The goal is the biaxial strain in the (001) plane that brings the band gap of Ba2InSbSe5 (Cmc2_1) to 0.658 eV, with a tolerance of 0.020 eV. The runs use LDA in VASP. Only the settings -3, -1.5, 0, +1.5 and +3 % are available for runs.

At +1.5 %, the first calculation yields 0.558 eV.

This is too low, and one run does not show which way to move, so the second run goes to +3 %. It gives 0.472 eV.

A straight line through the last two runs reaches the target at about -0.2 %. The nearest available setting is 0 %, which gives 0.647 eV.

With the result inside the tolerance around the target of 0.658 eV, the search finishes after three runs.